The aim here is to find the biaxial strain in the (0001) plane at which the minimum optical phonon frequency of BN (P-6m2) reaches 52.2 cm⁻¹, within 0.5 cm⁻¹. This is done with calculations using rev-vdW-DF2 in VASP. Calculations can only be carried out at the following settings: 0, +1, +2 and +3 %.

The value at 0 %, the first setting tried, is 48.8 cm⁻¹. Since the first result was too low and it came from the setting at the very end of the range, the search had to move in the only direction left. This led to +2 %, which gave 56.2 cm⁻¹.

The last two results suggest, using a straight line, that the target lies at about +0.9 %. The run at +1 %, the nearest available setting, gives 52.1 cm⁻¹. With this value inside the tolerance, the search is finished.